A screen of crystals of space group P4/mmm that contain chlorine for a chosen elastic constant C44

The question was which of 14 crystals of space group P4/mmm that contain chlorine had an elastic constant C44 of 40 GPa, within 1 GPa. We calculated the elastic constant C44 one candidate at a time, with PET-OMat-S in UPET. The mean nearest-neighbour distance of every candidate was already known from earlier calculations. Here they are.

| candidate | mean nearest-neighbour distance (Å) |
|---|---|
| Ca2SnPCl3 | 2.822 |
| K3BaSe2Cl | 3.233 |
| Rb2GaTlCl6 | 2.817 |
| CsSnBrCl2 | 3.076 |
| NaHgCl2 | 2.936 |
| NaLiCl2 | 2.731 |
| NaCuCl2 | 2.667 |
| Cs2SnPbCl6 | 3.061 |
| Cs2CdPbBr5Cl | 3.065 |
| Na4BN2Cl | 2.087 |
| MgCuPCl | 2.436 |
| CsSnI2Cl | 3.231 |
| BaNa2NCl | 2.651 |
| MnCrTl2Cl6 | 2.697 |

For crystals of space group P4/mmm that contain chlorine, earlier data linked mean nearest-neighbour distance and elastic constant C44. A larger mean nearest-neighbour distance mostly came with a lower elastic constant C44. That guided which candidate we tried.

A first calculation on K3BaSe2Cl gave an elastic constant C44 of 2 GPa. The result was below the target. We chose MgCuPCl, whose mean nearest-neighbour distance was smaller at 2.436 Å. It gave 40 GPa. The crystal matched the target. We stopped here.